# Which share of S replaced by Te brings MgCdS2 (P3m1) to the wanted lattice parameter c

You wanted to know at which share of S replaced by Te MgCdS2 (P3m1) has a lattice parameter c of 7.59 Å, to within 0.05 Å. I ran PBE in VASP 6.6.1 at several settings to find out. Runs are possible at 0, 16.7, 50, 83.3 and 100 % and at no setting in between.

Starting at 16.7 %, the calculation gave 6.82 Å. Too low, but with only one run I couldn't tell which way to move. A second run at 83.3 % gave 7.41 Å. That went the right way but not far enough, so I went further, to 100 %. It gave 7.58 Å. That was close enough, so the search ended after three runs.